**The lattice parameter c of GeO2 (P3_221) as a function of pressure**

The goal is a lattice parameter c of 5.685 Å for GeO2 (P3_221), with a tolerance of 0.005 Å. We vary the pressure and calculate each case with AM05 in Quantum ESPRESSO 7.5. The available settings are limited to 0, 1.5, 3 and 4.5 GPa. Other settings cannot be computed.

The search begins at 0 GPa, and this run gives 5.722 Å.

Here the result is too high. Since pressure usually shortens the lattice parameters, we can tell where to look rather than guess. The next run uses 3 GPa, and it yields 5.653 Å.

Following the straight line through the last two runs leads to about 1.6 GPa. So the next run is at 1.5 GPa, which yields 5.684 Å.

This is within the tolerance of the target, so the search ends after three runs.